For W2Se3S (Cm), the biaxial strain in the (001) plane was sought at which the density equals 8.71 g/cm³, within 0.01 g/cm³. The answer was obtained from r2SCAN+D3(BJ) calculations in VASP. The settings at which runs are possible are limited to 0, +0.8, +1.6 and +2.4 %.

A value of 8.81 g/cm³ was obtained from the first run, at 0 %. So far the value is too high. The next setting, +0.8 %, was picked on the side indicated by the fact that stretching a crystal usually lowers its density, and it gave 8.71 g/cm³. This lies within the tolerance, and the search was stopped after two runs.